## A crystal with a specified transverse speed of sound from among crystals of space group C2/c

Calculations with UPET 0.3.1 at the PET-OMat-S level were carried out candidate by candidate to find which of 11 crystals of space group C2/c has a transverse speed of sound of 1.331 km/s within 0.100 km/s. The following table collects the volumes per atom of the candidates, which are known from earlier calculations.

| candidate | volume per atom (Å³) |
|---|---|
| VWN2 | 9.528 |
| KFeTe2 | 33.140 |
| BiO2 | 14.897 |
| Hg2As3I | 28.665 |
| AgAuPt | 16.976 |
| SrCoGe2O6 | 13.056 |
| CsFeTe2 | 39.274 |
| TaNb3N4 | 10.885 |
| RbFeTe2 | 35.728 |
| HfTi2N3 | 10.390 |
| LiAgPtH2 | 11.299 |

For crystals of space group C2/c, earlier results indicate that the transverse speed of sound is mostly lower where the volume per atom is larger. We use this to guide the choice. The first candidate is HfTi2N3, with a calculated transverse speed of sound of 4.027 km/s. The value lies above the target, and the next candidate, KFeTe2, has a larger volume per atom of 33.140 Å³. It yields 1.089 km/s. On a linear estimate, the target should be met at a volume per atom near 31.266 Å³. Hg2As3I, with a volume per atom of 28.665 Å³, is the nearest of the remaining crystals and gives 1.302 km/s. The search therefore ends with this crystal, which is the one that was sought.